To locate the strain along [001] under uniaxial stress at which KNaZn2F6 (Fm-3m) attains a density of 3.77 g/cm³ within 0.01 g/cm³, we performed SevenNet-l3i5 calculations in SevenNet at several settings. Runs are available at -3, -1.5, 0, +1.5 and +3 % and at no other setting.

We begin at +1.5 %, where the calculation yields 3.69 g/cm³. As the current result is too low and stretching a crystal usually lowers its density, the search continues on the side this indicates, with -1.5 %. That run gives 3.74 g/cm³. From a straight line through the last two points, the target should lie at about -3.3 %. The closest setting that can be used is -3 %, which yields 3.77 g/cm³. Since this falls inside the tolerance, the search ends, after three runs in total.